**Biaxial strain in the (0001) plane as a control on the density of Li2TaNbO6 (R-3)**

Using SevenNet-l3i5 in SevenNet, we look for the biaxial strain in the (0001) plane that brings the density of Li2TaNbO6 (R-3) to 5.72 g/cm³, allowing a tolerance of 0.01 g/cm³. Calculations are available only at the following settings: -0.8, 0, +0.8 and +1.6 %.

The search opens with a run at 0 %, which gives 5.77 g/cm³. The current value is too high, and the physics offers a clear guide here: stretching a crystal usually lowers its density. Following this, the search turns to +0.8 %, where the value is 5.72 g/cm³. The value falls within the tolerance, and the search stops here, having used two runs.